Target: a volume per atom of 19.1 Å³ for Al2Mo (P4/mmm), within 0.1 Å³. Setting varied: biaxial strain in the (001) plane. Method: PBE in SIESTA. The data set covers -1.5, -0.75, 0, +0.75 and +1.5 % and no other settings.

The first run, at 0 %, gives 19.4 Å³. Because stretching a crystal usually gives it more volume, a value that is too high calls for a move to −0.75 %. The run with −0.75 % gives 19.1 Å³. This is close enough to 19.1 Å³. The search is complete.